We look for the biaxial strain in the (110) plane that brings the mean nearest-neighbour distance of GeSe2 (I-42d) to 2.381 Å, with a tolerance of 0.001 Å, using PET-MAD-S 1.6 calculations in UPET. The runs are restricted to -3, -1.5, 0, +1.5 and +3 %, and no other settings can be used.

At 0 %, the first calculation gives 2.375 Å.

The value so far is too low. Since stretching a crystal usually moves its atoms apart, the next setting should be +3 %, which gives 2.381 Å.

The target of 2.381 Å is met within the tolerance, and the search ends here.